Looking through crystals of space group C2/m for a wanted band gap

Aim: among 12 crystals of space group C2/m, find one with a band gap of 1.74 eV (tolerance 0.10 eV). Each candidate is calculated in turn with AM05, using SIESTA 5.4.2. Known mean atomic mass for all candidates:

| candidate | mean atomic mass (u) |
|---|---|
| LaMg2NbO6 | 37.64 |
| MgV2O6 | 24.69 |
| AgSbO2 | 65.41 |
| BaBi2Cl8 | 76.26 |
| Ta2Nb3N5 | 71.07 |
| Ga2O3 | 37.49 |
| Bi2P2Te3 | 123.24 |
| AgBiO2 | 87.21 |
| Si3GeO8 | 23.74 |
| Hf3CN2 | 95.92 |
| LiAgF | 44.60 |
| Ru2Mo | 99.36 |

For crystals of space group C2/m, a higher mean atomic mass has mostly gone with a smaller band gap in earlier results. This guides the choice here. For Bi2P2Te3, taken first, the calculated band gap is 0.00 eV. Too low, so next a crystal with a lower mean atomic mass: BaBi2Cl8 (mean atomic mass 76.26 u), which gives 2.44 eV. Linear estimate from the last two results: target near a mean atomic mass of 89.74 u. Closest remaining candidate is AgBiO2 (87.21 u). Result: 0.95 eV. Search finished after three runs with no match. On the present results and the search rule, the mean atomic mass wanted lies between 76.26 u and 87.21 u. The untried candidates all fall outside that range. Of those calculated, BaBi2Cl8 came closest, at 2.44 eV.